## Searching among crystals of space group Amm2 for a crystal with a chosen band gap

Among 14 crystals of space group Amm2, one with a band gap of 2.9 eV within 0.1 eV is sought. The calculations use PBEsol in Quantum ESPRESSO 7.5, one candidate at a time. Each candidate's mean nearest-neighbour distance, taken from earlier calculations, appears in the following table.

```
candidate	mean nearest-neighbour distance (Å)
NaNbO3	2.017
Mg2Cd2TeSeS2	2.535
AlB3N4	1.600
HfGe3O8	1.851
Na2TaNbO6	1.949
Ge7C	2.235
KHf2AlO6	1.958
Al4SbAs3	2.485
Ti2SO3	2.021
TaMnB2	2.035
ZrHfSi2O8	1.860
Hf3Ti3Al2Au	2.753
Hg4Te2SeS	2.650
KHf2BiO6	2.126
```

For crystals of space group Amm2, earlier results indicate that band gap mostly falls where mean nearest-neighbour distance is larger. The search uses this to pick candidates.

A first calculation on Ge7C yields 0.0 eV.

The value lies below the target. A candidate with a smaller mean nearest-neighbour distance is needed. AlB3N4, at 1.600 Å, gives 3.1 eV.

Since the result is above the target, ZrHfSi2O8 is chosen next for its larger mean nearest-neighbour distance of 1.860 Å. Its result is 2.9 eV.

This crystal is the one that was looked for, and the search ends here.